The question is which of 11 crystals that contain sulfur has a band gap of 0.83 eV, within 0.20 eV. I calculate the band gap for one candidate at a time with GLLB-SC in GPAW 26.7.0. Before these calculations, I had relaxed the crystal structures with PBEsol. For every candidate I already have the mean atomic mass:

```
candidate      structure  mean atomic mass (u)
Pb3TeSeS            P3m1                   143
GeSnSeS           Pmc2_1                    76
BaPb2S3            P-3m1                   108
K2S         antifluorite                    37
Hf4TeS7              R3m                    89
FeSeS             Pmn2_1                    56
SnPb4Te2S3          C2/m                   130
LiGaS2             P-3m1                    35
TaCu3Se3S            R3m                    80
Zn6CdHgS8           P3m1                    60
SrC2S2N2            C2/c                    29
```

Guide for the search: among crystals that contain sulfur, earlier results show that a higher mean atomic mass mostly comes with a smaller band gap.

The first candidate is SrC2S2N2, which gives 6.10 eV. Since the result exceeds the target, I choose SnPb4Te2S3, with a higher mean atomic mass of 130 u. It yields 0.60 eV. Too low. The next candidate has a lower mean atomic mass: Hf4TeS7 (89 u). The result is 0.71 eV. This is the crystal sought. The search is complete.